A target ionisation energy sought across films that contain zinc

Out of 12 films that contain zinc, the search looks for one with an ionisation energy of 6.5 eV ± 0.1 eV. Each candidate is calculated in turn with HSE06@PBE in GPAW. The crystal structures were relaxed beforehand with r2SCAN.

For reference, the band gaps of the candidates, taken from earlier calculations, are as follows.

| candidate | crystal structure | film | band gap (eV) |
|---|---|---|---|
| Zn4TeSe2S(100) | I-42m | 8.5 Å | 1.20 |
| Mg3ZnCd2Te6(010) | Cm | 20.4 Å | 2.35 |
| MgZn2O3(010) | Imm2 | 9.7 Å | 3.51 |
| Zn2CdS3(110) | Cmc2_1 | 5.8 Å | 3.39 |
| CdZnS2(11-20) | R3m | 9.9 Å | 2.87 |
| ZnPbS2(11-20) | R3m | 3.9 Å | 2.88 |
| Zn2CdSeS2(11-20) | P3m1 | 5.9 Å | 2.98 |
| ZnCdHgTe3(100) | Imm2 | 4.5 Å | 2.33 |
| ZnHgSeS(11-20) | P3m1 | 6.1 Å | 2.55 |
| ZnTe(110) | zinc blende | 13.1 Å | 2.44 |
| ZnCdTe2(11-20) | P3m1 | 8.8 Å | 2.50 |
| MgZnSeS(11-20) | P3m1 | 4.0 Å | 4.05 |

Earlier results for films that contain zinc show that those with a larger band gap mostly have a higher ionisation energy. This guides the choice of the next candidate.

1. Calculated first, CdZnS2(11-20) has an ionisation energy of 6.7 eV.
2. The value is above the target. Next comes a crystal with a smaller band gap: ZnHgSeS(11-20), at 2.55 eV. Its result is 6.5 eV.

As the result falls within the tolerance, this crystal is the one the search was for.